The aim is to find the share of P replaced by Ge at which TaNbP2 (Cm) has a lattice parameter c of 9.953 Å, to within 0.010 Å. Each trial setting is calculated with PBEsol using the unnamed code. Runs are available at 0, 5.56, 8.33 and 16.67 % and at no other settings.

The search opens with a run at 5.56 %, which gives 10.005 Å.

The result is too high, but a single run says nothing about which way to go. A second run at 16.67 % gives 10.147 Å.

At 0 %, the available setting closest to the linear estimate of 1.5 % from the last two runs, the result is 9.952 Å.

That is within the tolerance, and the search stops here, after three runs in total.

The table below lists every run described above, in the order in which it was made.

```
share replaced (%)	c (Å)
5.56	10.005
16.67	10.147
0	9.952
```